Which of 14 crystals of space group P-4m2 has a density of states near the Fermi level of 0.368 states/eV per atom, to within 0.030 states/eV per atom? The density of states near the Fermi level is obtained candidate by candidate from PBEsol calculations in the unnamed plane-wave code. Values of volume per atom for the candidates, obtained in earlier calculations, are collected in the table below.

```json
[
  {"candidate": "GePb2C", "volume per atom (Å³)": 24.689},
  {"candidate": "Co2CuAg3Sn2", "volume per atom (Å³)": 15.277},
  {"candidate": "FeNi3PtRu3", "volume per atom (Å³)": 12.202},
  {"candidate": "Ti2Al2Cu2PdPt", "volume per atom (Å³)": 14.074},
  {"candidate": "MnCo4Ni3", "volume per atom (Å³)": 10.568},
  {"candidate": "VAl2Mo5", "volume per atom (Å³)": 14.642},
  {"candidate": "Al2WMo5", "volume per atom (Å³)": 14.942},
  {"candidate": "Mn3In2Re3C2", "volume per atom (Å³)": 12.978},
  {"candidate": "Bi2I2NCl", "volume per atom (Å³)": 28.112},
  {"candidate": "Si2GeC", "volume per atom (Å³)": 14.876},
  {"candidate": "TiIr2Mo5", "volume per atom (Å³)": 15.051},
  {"candidate": "La2AgAuSb4", "volume per atom (Å³)": 25.372},
  {"candidate": "In2Ag2SnSb", "volume per atom (Å³)": 24.450},
  {"candidate": "TiW7", "volume per atom (Å³)": 15.877}
]
```

For crystals of space group P-4m2, previous results show a lower density of states near the Fermi level in most cases where the volume per atom is larger. This relation directs the search.

The first candidate is Mn3In2Re3C2, with a density of states near the Fermi level of 0.782 states/eV per atom.

The value lies above the target. The search therefore moves to In2Ag2SnSb, with a larger volume per atom of 24.450 Å³, and obtains 0.379 states/eV per atom.

This crystal thus meets the target of 0.368 states/eV per atom within the tolerance and ends the search after two runs.